Goal: among 11 crystals that contain cadmium, find one whose effective electron mass is 0.10 mₑ within 0.02 mₑ. Calculations use r2SCAN in GPAW 26.7.0, one crystal at a time. The relaxed structures come from PBEsol.

Earlier calculations give the band gap of each candidate. They are listed below.

| candidate | structure | band gap (eV) |
|---|---|---|
| ZnCdHg2Te4 | I-42m | 0.526 |
| MgCd3Se2S2 | P3m1 | 1.535 |
| MgCd2Te3 | P3m1 | 1.661 |
| Ga2CdS4 | spinel | 1.942 |
| CdSe | wurtzite | 1.129 |
| MgCd3Se2S2 | Cm | 1.548 |
| Cd3PbSeS3 | P3m1 | 1.500 |
| Cd3HgTe2Se2 | Pm | 0.392 |
| CdTe | wurtzite | 1.300 |
| CaCdC2O6 | R-3 | 4.283 |
| CdS | wurtzite | 1.650 |

Earlier results show a trend for crystals that contain cadmium. A larger band gap usually comes with a larger effective electron mass. We choose candidates with this in mind.

1. First candidate: ZnCdHg2Te4, with 0.04 mₑ.
2. Below target. CdSe has a larger band gap, 1.129 eV, and gives 0.10 mₑ.

That matches 0.10 mₑ. The search ends after two runs.